At which number of layers does the band gap of CuI (P3m1) come to 2.04 eV, within 0.02 eV? This was determined from PBE+D3(BJ) calculations performed in VASP. Runs are available at 1, 2, 3 and 4 layers and at no other settings.

The first calculation, at 2 layers, gave 1.83 eV.

The result lies below the target. To establish the trend, a second point was calculated at 4 layers, giving 1.68 eV.

The value departed further from the target, so the search was reversed and a calculation at 1 layer gave 2.05 eV.

The result is within the tolerance, and no further runs were needed. In total the search took three runs.